## Setting the lattice parameter a of PtS2 (CdI2 type) through the choice of share of S replaced by Te

Target: a lattice parameter a of 3.97 Å for PtS2 (CdI2 type), give or take 0.02 Å. The setting to find is the share of S replaced by Te. Calculations are done with r2SCAN+D3(BJ) in VASP. The available settings are 0, 25, 62.5, 87.5 and 100 %. There are no runs at any other setting.

The first run is at 62.5 % and gives 3.87 Å. Too low, and one run alone gives no direction. At 87.5 % the result is 3.98 Å.

That is close enough to 3.97 Å, within the tolerance, so the search ends after two runs. If we interpolate between runs, the value 3.97 Å falls at about 85.2 %.